Calculations with PBEsol in the unnamed code, one candidate at a time, should find which of 15 crystals of space group P3m1 that contain oxygen has a minimum direct gap of 1.39 eV within 0.20 eV. We know the formation energy of each candidate from earlier calculations, and the table shows these values.

| candidate | formation energy (eV/atom) |
|---|---|
| LaY2GaO6 | −2.95 |
| LaAl3O6 | −2.68 |
| HfSiSn2O8 | −2.10 |
| AlAgO2 | −1.94 |
| MgZnCdO3 | −1.66 |
| CaZnO2 | −2.09 |
| Si2GeSnO8 | −2.02 |
| TiSiSn2O8 | −2.07 |
| MgZn7O8 | −1.62 |
| ZrSi3O8 | −2.88 |
| LaLu3O6 | −3.48 |
| TiSi3O8 | −2.86 |
| Si3GeO8 | −2.50 |
| Zn2GeO3 | −1.18 |
| Mg3Zn2GeO6 | −1.91 |

Earlier results for crystals of space group P3m1 that contain oxygen show that those with a higher formation energy mostly have a smaller minimum direct gap, and this guides the choice of the next candidate.

For MgZnCdO3, the first candidate, the calculated minimum direct gap is 0.50 eV. A lower formation energy should raise the value, so we try TiSiSn2O8 (−2.07 eV/atom) and find 3.04 eV. From a straight line through the last two results, the target corresponds to a formation energy of about −1.80 eV/atom. Of the crystals left, Mg3Zn2GeO6 (−1.91 eV/atom) fits best and returns 1.27 eV. This crystal is therefore the one the search looks for.